Tuning the lattice parameter c of BeO (wurtzite) by pressure

For BeO (wurtzite), which pressure gives a lattice parameter c of 4.360 Å, within 0.004 Å? Each run is a PET-OMAD-S calculation in UPET 0.3.1. The set of possible settings is fixed. It consists of 0, 3, 6 and 12 GPa.

The search begins at 0 GPa, with a result of 4.378 Å.
Because pressure usually shortens the lattice parameters and the current value is too high, the next setting to try is 6 GPa. This yields 4.340 Å.
A straight line through the last two runs reaches the target at about 2.8 GPa. The nearest available setting is 3 GPa. It gives 4.358 Å.
That meets the tolerance, and the search stops after three runs.

The following table gives each run in the order it was made.

```
pressure (GPa)  c (Å)
0               4.378
6               4.340
3               4.358
```